Using HSE06 in VASP, we calculate the minimum direct gap of 13 crystals of space group Immm that contain nitrogen one at a time until we find one that reaches 1.6 eV within 0.1 eV. Before these calculations were made, the crystal structures had been relaxed with a different method, PBEsol.

The mean atomic mass of each candidate is known beforehand and is listed below.

```
candidate  mean atomic mass (u)
YAl2N3                     30.8
Al2GaN3                    27.6
Sc2AlN3                    26.5
Sc4AlN5                    27.7
Hf2SeN2                    92.8
Hf2SN2                     83.4
Hf2TeN2                   102.5
YSc2N3                     36.8
Al2BN3                     17.8
ScAl2N3                    23.5
Sc2InN3                    41.1
YGa2N3                     45.1
Al2InN3                    35.1
```

Within crystals of space group Immm that contain nitrogen, earlier results show that a smaller minimum direct gap is mostly found together with a higher mean atomic mass, and we let this guide the choice. Beginning with YGa2N3, we find a minimum direct gap of 2.2 eV. As the last result is too high, we pick Hf2SN2, whose mean atomic mass of 83.4 u is higher, and find 3.2 eV. The rule of thumb fails for Hf2SN2, whose result lies further from the target, and this reminds us that the mean atomic mass is not the only influence. We carry on with the search. As the last result is too high, we pick Hf2TeN2, whose mean atomic mass of 102.5 u is higher, and find 1.6 eV. That falls within the tolerance, so the search ends here with this crystal after three runs.